Using PBEsol in SIESTA, we calculate the electron affinity of 12 sheets that contain tellurium one by one until one reaches 4.52 eV, within 0.05 eV. Previous calculations provide the band gap of each candidate. They are listed in the table below.

```
candidate,band gap (eV)
CrSnTe3,0.2
Ge4Te3Se,0.8
InTe,1.6
BiSb3Te2Se2S2,0.7
Bi4Sb2Te9,0.8
Bi4Sb2Te3S6,0.7
Mo2TeS3,1.6
WMo2Te2S4,1.4
PdTe2,1.3
YTe2I2,0.9
Sc2Te3,0.5
SbAsTe2Se,0.7
```

To choose among the candidates, we use what earlier results for sheets that contain tellurium show: a larger band gap mostly comes with a smaller electron affinity. For Sc2Te3, the first candidate, the calculated electron affinity is 4.79 eV. Because this is too high, we try Ge4Te3Se, which has a larger band gap (0.8 eV), and obtain 3.45 eV. That is too low, so the next candidate has a smaller band gap: BiSb3Te2Se2S2, with 0.7 eV. It gives 4.56 eV. This crystal meets the target of 4.52 eV, and the search stops after three runs.